**Looking through crystals of space group R3 to match a required minimum direct gap**

Among 8 crystals of space group R3, the aim was to find one with a minimum direct gap of 3.60 eV, within 0.09 eV. Each candidate was calculated separately with HSE06@PBE in GPAW. The atomic positions and cell shapes came from an earlier relaxation with LDA. The mean atomic mass of each candidate was already known and is listed in the following table.

| candidate | mean atomic mass (u) |
|---|---|
| Li2NbBiO6 | 41 |
| AlIn3O6 | 47 |
| LiTaNbAgO6 | 48 |
| Al2GaInO6 | 33 |
| MgZnSn2O6 | 42 |
| MgZnGe2O6 | 33 |
| Al2GaInS6 | 43 |
| MgZnSi2O6 | 24 |

The choice was guided by earlier results for crystals of space group R3, in which a higher mean atomic mass was mostly found together with a smaller minimum direct gap.

I started with MgZnSi2O6, which gave 7.10 eV. The value was too high. The next candidate therefore had a higher mean atomic mass: AlIn3O6, with 47 u, which gave 3.63 eV. This identified the crystal that had been sought, so no more candidates were checked.